Aim: find which of 11 films that contain germanium reaches a surface energy of 1.2 J/m², give or take 0.1 J/m². Method SevenNet-0+D3(BJ), program SevenNet, one crystal at a time.

Earlier calculations give the following mean nearest-neighbour distance for the candidates:

| candidate | crystal structure | film | mean nearest-neighbour distance (Å) |
|---|---|---|---|
| Ca4SiGe(101) | P4/mmm | 8.2 Å | 3.0470 |
| SiGeO4(010) | P2_1/c | 8.7 Å | 1.7747 |
| SiGe2Pb3C6(10-10) | P31m | 15.6 Å | 2.0261 |
| Mg6SiGe2(100) | Immm | 6.8 Å | 2.7144 |
| GeSnO4(001) | P2_1/c | 10.3 Å | 1.8973 |
| LiGeBO4(100) | I-4 | 9.0 Å | 1.5781 |
| Al2SiGeO7(010) | Cm | 7.8 Å | 1.7268 |
| TiGeO4(010) | Cmmm | 6.4 Å | 1.8542 |
| ZrGeO4(010) | Cmmm | 10.1 Å | 1.9498 |
| HfGeO4(100) | Cmmm | 9.8 Å | 1.9153 |
| SiGeN2O(100) | P2_1 | 4.8 Å | 1.6633 |

My choice follows earlier results for films that contain germanium, in which a larger mean nearest-neighbour distance mostly came with a lower surface energy.

For LiGeBO4(100), the first candidate, the surface energy is 1.6 J/m². Since the value is too high, I pick SiGe2Pb3C6(10-10), whose mean nearest-neighbour distance is larger at 2.0261 Å. Result: 0.8 J/m². Drawing a straight line through the last two points, I expect the target near a mean nearest-neighbour distance of 1.8021 Å. I take SiGeO4(010) (1.7747 Å) and get 1.3 J/m². It matches 1.2 J/m² within the tolerance, so this is the crystal I wanted.